Using r2SCAN in VASP 6.6.1, we calculate the minimum direct gap of 11 crystals that contain sulfur one at a time until one comes to 2.240 eV, within 0.070 eV. All structures used here had first been relaxed with PBEsol. For every candidate we already know the mean atomic mass, given in the following table.

| candidate | mean atomic mass (u) |
|---|---|
| Cd5TeSe2S2 (Imm2) | 91.2 |
| ZnSnSeS (R3m) | 73.8 |
| Pb5SeS4 (R-3m) | 124.3 |
| Zn4SeS3 (P3m1) | 54.6 |
| RuS2 (Pa-3) | 55.1 |
| CaZnSeS (R3m) | 54.1 |
| K5AgS3 (P-62m) | 44.4 |
| CdPbTeS (P3m1) | 119.8 |
| RbScS2 (R-3m) | 48.6 |
| CdZnS2 (P-4m2) | 60.5 |
| Mg5TeS4 (I-4m2) | 37.7 |

Within crystals that contain sulfur, earlier results show the mean atomic masses and minimum direct gaps mostly moving in opposite directions, with a higher mean atomic mass usually meaning a smaller minimum direct gap. This is what guides our choice. RbScS2 goes first, with a minimum direct gap of 2.909 eV. That is too high, so next comes a crystal with a higher mean atomic mass: ZnSnSeS, whose mean atomic mass is 73.8 u. It gives 1.201 eV. The straight line through the last two results meets the target at a mean atomic mass of about 58.5 u, so CdZnS2, with 60.5 u, comes next. It gives 1.987 eV. A linear estimate from the last two results places the target near a mean atomic mass of 56.2 u. The closest remaining candidate is RuS2, at 55.1 u, which gives 0.984 eV. For RuS2 the result moved the wrong way, against the rule of thumb, which shows that the mean atomic mass does not settle everything. The search continues. To bring the result up, we choose CaZnSeS, whose mean atomic mass is lower at 54.1 u. The calculation gives 2.217 eV. With this result inside the tolerance, the search has found its crystal after five runs.